## Finding the strain along [100] under uniaxial stress that gives Y2Sc3N5 (C2/m) a target volume per atom

For Y2Sc3N5 (C2/m), the volume per atom should come to 12.340 Å³, within 0.010 Å³. Calculations with PBEsol in VASP determine the strain along [100] under uniaxial stress needed. Calculations are available only at the following settings: -1.6, -0.8, 0, +0.8 and +1.6 %.

Starting at 0 %, the run gives 12.449 Å³.

So far the result is too high. It is known that stretching a crystal usually gives it more volume. The search therefore continues with -1.6 % and obtains 12.333 Å³.

The result is close enough to the target of 12.340 Å³, and the search stops here.